## Search over biaxial strain in the (0001) plane for a chosen density of ScInN2 (R-3m)

This search determined the biaxial strain in the (0001) plane at which the density of ScInN2 (R-3m) equalled 6.407 g/cm³ within 0.020 g/cm³, using PBE in CP2K. Calculations could be carried out only at -2, -1, 0, +1 and +2 %.

The first run, at 0 %, gave 6.319 g/cm³.

The result up to this point was too low. Because stretching a crystal usually lowers its density, the setting was changed to −2 %. This gave 6.511 g/cm³.

A straight line through the last two runs reached the target at about −0.9 %. The nearest available setting, −1 %, gave 6.414 g/cm³.

This lay within the tolerance, and no further settings were tried.